# Searching crystals of space group F-43m for a wanted transverse speed of sound

Which of 10 crystals of space group F-43m has a transverse speed of sound of 2.2 km/s, within 0.1 km/s? To find out, we run MACE-MPA-0 calculations in MACE, one candidate per run. Earlier calculations have the mean nearest-neighbour distance for all the candidates, listed below.

\begin{tabular}{lr}
\hline
candidate & mean nearest-neighbour distance (Å) \\
\hline
BaNaTiBiO6 & 2.180 \\
TiAlFeCo & 2.518 \\
CrCoRuSi & 2.511 \\
In2AsP & 2.612 \\
InMo4S8 & 2.391 \\
Mn2FeSb & 2.603 \\
Cr4AlAuS8 & 2.349 \\
Si7SnC8 & 1.914 \\
Zn8SeS6O & 2.253 \\
Mn2FeGe & 2.487 \\
\hline
\end{tabular}

We can lean on earlier results here. For crystals of space group F-43m, a larger mean nearest-neighbour distance mostly comes with a lower transverse speed of sound.

1. Starting with CrCoRuSi, we get a transverse speed of sound of 2.7 km/s.
2. The value is too high. A crystal with a larger mean nearest-neighbour distance is taken next, Mn2FeSb (2.603 Å), and gives 2.6 km/s.
3. The result exceeds the target, and the search turns to a larger mean nearest-neighbour distance. The choice is In2AsP, at 2.612 Å, which yields 2.2 km/s.

Here we have it: this crystal is the one we wanted.